Finding a target maximum zone-centre phonon frequency without LO shift among crystals of space group C2

Sought here is a crystal among 12 crystals of space group C2 with a maximum zone-centre phonon frequency without LO shift of 607 cm⁻¹, within 20 cm⁻¹. Values come from PET-MAD-S 1.6 in UPET 0.3.1, one candidate at a time. Each candidate's bulk modulus, known from earlier calculations, is shown in the table.

\begin{tabular}{lr}
\hline
candidate & bulk modulus (GPa) \\
\hline
TiTaSi3Ge & 147 \\
Ga4N3F3 & 149 \\
Nb2WCN2 & 270 \\
TiNbSi3Ge & 142 \\
Mg10InTl & 40 \\
HfTiN2 & 233 \\
Cd2Ge2AsP3 & 68 \\
In2Cu2Se3S & 61 \\
Sc4N3F3 & 131 \\
TiVSi3Ge & 144 \\
Cd2Si2Sb3P & 54 \\
Si8Ge7C & 89 \\
\hline
\end{tabular}

Guiding the choice is a trend from earlier results for crystals of space group C2: those with a higher bulk modulus mostly have a higher maximum zone-centre phonon frequency without LO shift.

The first candidate is TiNbSi3Ge, and its maximum zone-centre phonon frequency without LO shift comes out as 381 cm⁻¹. Too low. Turning to a higher bulk modulus, the next candidate is HfTiN2 (233 GPa), which gives 606 cm⁻¹. That matches the target of 607 cm⁻¹, so this is the crystal the search was looking for. Total: two runs.